The task is to find the strain along [100] under uniaxial stress at which ZnPbO2 (P4mm) has a mean nearest-neighbour distance of 2.1146 Å. A result within 0.0005 Å counts. We use rev-vdW-DF2 in VASP 6.6.1. The answer must come from the settings we can actually run. Those are -3, -2, -1 and 0 %, and only those.

First try: 0 %. This gives 2.1184 Å.

Physics tells us that stretching a crystal usually moves its atoms apart. The value is too high, so we step to -1 %. The result is 2.1149 Å. This is within the tolerance, and the search ends. In total we made two runs.